**Finding the pressure that gives W3Si4Ge2 (Cm) a chosen lattice parameter b**

At what pressure does the lattice parameter b of W3Si4Ge2 (Cm) reach 3.182 Å, to within 0.002 Å? We answer this with LDA calculations in SIESTA. Calculations are available only at 0, 2, 4 and 8 GPa, so the answer has to be one of these settings.

At 4 GPa, the starting point, the result is 3.201 Å. At present the result is too high. We know that pressure usually shortens the lattice parameters, and this points towards 8 GPa. That setting gives 3.183 Å. This lies within the tolerance, so 3.182 Å counts as reached after two runs in total.